## Determination of the pressure required for a given heat capacity at 300 K of NaYS2 (R-3m)

For NaYS2 (R-3m), the pressure is sought at which the heat capacity at 300 K equals 23.8 J/(K·mol of atoms) within a tolerance of 0.1 J/(K·mol of atoms). The calculations use PET-OMAD-S in UPET. At settings other than 0, 0.5, 1 and 2 GPa, no runs could be done.

At 0 GPa, the first calculation yields 24.2 J/(K·mol of atoms). The first run was made at one end of the available range of settings, and its value was too high. Only settings on one side therefore remain, and the next run, at 0.5 GPa, gives 23.9 J/(K·mol of atoms). This result is close enough to the target of 23.8 J/(K·mol of atoms), so the search stops here, after two runs in total.